# Looking for the right band gap among crystals of space group I-4m2

Here we search for a band gap of 0.934 eV, within 0.200 eV, among 9 crystals of space group I-4m2. Candidates are calculated one at a time with r2SCAN+D3(BJ) in the unnamed code. The table below lists the mean nearest-neighbour distance for each candidate, taken from earlier calculations.

```
candidate	mean nearest-neighbour distance (Å)
Ga2InP3	2.391
Th2SiGeO8	1.805
ZnCd2Se2S	2.497
Zr2SiGeO8	1.755
Hg3TeS2	2.613
YSc2InN4	2.244
Zn3TeS2	2.393
Ga2InN3	1.986
Cd3TeS2	2.594
```

Among crystals of space group I-4m2, earlier results show the band gap mostly falling as the mean nearest-neighbour distance rises: a larger mean nearest-neighbour distance usually means a smaller band gap. This guides the search.

1. Starting with YSc2InN4, we get a band gap of 1.162 eV.
2. The result is above the target. We therefore pick a crystal with a larger mean nearest-neighbour distance, Ga2InP3 (2.391 Å), and get 1.687 eV.
3. Unexpectedly, Ga2InP3 lands further from the target than before. The mean nearest-neighbour distance alone does not decide the result. We keep searching. Since we are above the target, we move to a larger mean nearest-neighbour distance and try ZnCd2Se2S, with a mean nearest-neighbour distance of 2.497 Å. This gives 1.366 eV.
4. Too high. Next is Cd3TeS2, whose mean nearest-neighbour distance is larger, at 2.594 Å. Its result is 1.033 eV.

That is close enough to the target of 0.934 eV, so the search ends with this crystal after four runs.